## The longitudinal speed of sound of crystals of four elements: a search for a given value

Calculations with rigid-ion Morse in LAMMPS are performed on one candidate at a time to find which of 11 crystals of four elements has a longitudinal speed of sound of 6.7 km/s, within 0.1 km/s. Each candidate's mean atomic mass, already known, is given in the table below.

```
candidate            mean atomic mass (u)
SrCaZr2O6 (P4/mmm)                   40.6
BaCaSn2O6 (P4/mmm)                   51.1
MgZnSi2O6 (R3)                       24.2
BaSrGe2O6 (P4/mmm)                   46.6
BaCaZr2O6 (Amm2)                     45.6
CaMgFe4O8 (R3m)                      29.7
Sr3ZrTi2O9 (P-3m1)                   39.6
LiAlCo2O4 (C2/m)                     27.0
ZrTiCo2O6 (R3)                       35.3
Sr2ZrTiO6 (P4/mcc)                   41.0
Sr3ZrTi2O9 (P4/mmm)                  39.6
```

Earlier results for crystals of four elements show that those with a higher mean atomic mass mostly have a lower longitudinal speed of sound. This trend was used to guide the choice of candidates.

The search is begun with Sr3ZrTi2O9 (P4/mmm), giving 7.8 km/s. To lower the result, a crystal with a higher mean atomic mass is selected: BaCaSn2O6 (51.1 u). Its calculation yields 6.6 km/s. This crystal meets the target within the tolerance and is thus the one being looked for.